Target: a band gap of 4.3 eV for H4CSN2 (P2_1/c), with a tolerance of 0.1 eV. The setting to vary is the pressure, and the calculations use r2SCAN+D4 in the unnamed code. Only the settings 0, 2, 4 and 8 GPa are available, so the search is limited to these values.

We start at 0 GPa and get 4.7 eV.

The value from the first run, made at the extreme setting, is too high. With only one direction left, we take 4 GPa next. The result is 4.3 eV. This is within the tolerance, so the search ends here.